The question here is at which biaxial strain in the (001) plane the density of SrCa3Zn2N4 (Amm2) reaches 3.847 g/cm³, within 0.009 g/cm³. We answer it with r2SCAN calculations in VASP 6.6.1. Only a fixed set of settings is available for runs, namely -0.75, 0, +0.75 and +1.5 %.

At 0 %, the first calculation gives 3.877 g/cm³. So far the result is too high. The physics helps here: stretching a crystal usually lowers its density. Following that, we go to +0.75 %, which gives 3.831 g/cm³. Between the neighbouring settings 0 % and +0.75 %, the result passes 3.847 g/cm³, but neither run is close enough to count. The best we have is +0.75 %, with 3.831 g/cm³. If the result changed linearly between the two, the target would be reached at about +0.49 %.